At what biaxial strain in the (0001) plane does Al2GaN3 (P3m1) have a volume per atom of 10.441 Å³, within 0.030 Å³? PBEsol runs in Quantum ESPRESSO are used to find out. At -3, -2, -1 and 0 % a run is possible, and at no other setting.

A first calculation at 0 % returns 10.791 Å³.

So far the result is too high, and stretching a crystal usually gives it more volume. That points to −2 %, which gives 10.450 Å³. Here the search ends, since the result is within the tolerance.